## Band gap of AlIn2AsP2 (P3m1) as a function of pressure

The question is what pressure brings the band gap of AlIn2AsP2 (P3m1) to 0.807 eV, give or take 0.007 eV. It is settled by PBEsol calculations in Quantum ESPRESSO. Calculations are limited to 0, 1.5, 3 and 6 GPa.

The search begins at 0 GPa, which gives 0.584 eV. The first run used the setting at one end of the range, and its value was too low. Only settings on one side remain, so 3 GPa is next. It gives 0.786 eV.

Right direction, too short a step. At 6 GPa, further on, the value is 0.804 eV. The result is within the tolerance. The search is complete after three runs.